At which pressure does the lattice parameter c of Al5CuAg4 (P-6m2) reach 21.46 Å, within 0.02 Å? Calculations with PBEsol in VASP answer this. Only the values 0, 1.5, 3 and 4.5 GPa can be sampled in the calculations.

We start at 0 GPa. The result is 21.51 Å. The value so far is too high. We know that pressure usually shortens the lattice parameters. The next run therefore used 3 GPa. It gave 21.35 Å. The last two runs, joined by a straight line, point to about 0.9 GPa. At 1.5 GPa, the nearest available setting, the result is 21.43 Å. The results for 0 GPa and 1.5 GPa lie on either side of the target of 21.46 Å. These settings are neighbours. Neither is within the tolerance, so no setting fits. The nearest result is 21.43 Å, from 1.5 GPa. Between the two, a straight line reaches the target at about 0.9 GPa.

All runs described above are listed below in the order they were made.

| pressure (GPa) | c (Å) |
|---|---|
| 0 | 21.51 |
| 3 | 21.35 |
| 1.5 | 21.43 |